Here I determine, with PET-MAD-S 1.6 calculations in UPET, the pressure at which ZrTeH2O6 (R-3) has a mean nearest-neighbour distance of 1.553 Å within 0.002 Å. I could only run the calculations at 0, 4, 8 and 16 GPa.

The run at 8 GPa comes first and gives 1.535 Å.
The value so far is too low. Since pressure usually brings the atoms closer together, I moved to 4 GPa, which gave 1.546 Å.
A straight line through the last two runs reaches the target at about 1.5 GPa. The nearest available setting is 0 GPa, which gives 1.558 Å.
None of the available settings gives a result within the tolerance. The target of 1.553 Å sits between the values for 0 GPa and 4 GPa, which are neighbours. Of the two, 0 GPa is closer, at 1.558 Å. Drawing a straight line between them, I estimate the target at about 1.7 GPa.